**Finding the biaxial strain in the (11-20) plane that gives Mg2Zn3Cd3O8 (P3m1) a target mean nearest-neighbour distance**

Using SevenNet-0 in SevenNet 0.13.0, we looked for the biaxial strain in the (11-20) plane at which the mean nearest-neighbour distance of Mg2Zn3Cd3O8 (P3m1) equals 2.0236 Å to within 0.0010 Å. The calculations can only be carried out at -1.2, 0, +1.2 and +2.4 %, so the answer has to come from among these settings.

At 0 %, the first calculation yields 2.0323 Å.

Our current value is too high. Physics points the way here: stretching a crystal usually moves its atoms apart. Following that, we moved to −1.2 % and obtained 2.0242 Å.

The result is within the tolerance, which completes the search after two runs.